## Finding the pressure that gives Al2SbP (R3m) a set volume per atom

The task: find the pressure that gives Al2SbP (R3m) a volume per atom of 24.8 Å³, within 0.1 Å³. We calculate with PBE in VASP 6.6.1. Only a fixed set of settings is available: 0, 0.5, 1 and 2 GPa.

The search starts at 0 GPa, with a result of 25.3 Å³. Physics points the way here: pressure lowers the volume per atom. With the value too high, we pick 0.5 GPa. The result is 25.1 Å³.

The last two runs give a linear estimate of about 1.25 GPa. We choose 1 GPa, the closest setting, and find 24.9 Å³. The result is within the tolerance, so no further run is needed.